This section searches for the biaxial strain in the (100) plane at which SiO2 (I-4m2) has an in-plane stress of 1.5 GPa, within 0.2 GPa. The runs use PET-OMat-S+D3(BJ) in UPET 0.3.1. No values are stored for settings other than -1.5, -0.75, +0.75 and +1.5 %.

A first calculation at +1.5 % yields 1.8 GPa. So far the result is too high, and more stretching needs more tensile stress. This points to -0.75 % as the next setting. It gives -0.9 GPa. The runs at -0.75 % and +1.5 % enclose the target. At +0.75 %, between them, the result is 0.9 GPa. Although the target of 1.5 GPa lies between the results for +0.75 % and +1.5 %, no available setting reaches it within the tolerance. These two settings are neighbours. The closest result belongs to +1.5 %, at 1.8 GPa, and interpolating linearly gives about +1.25 % for the target.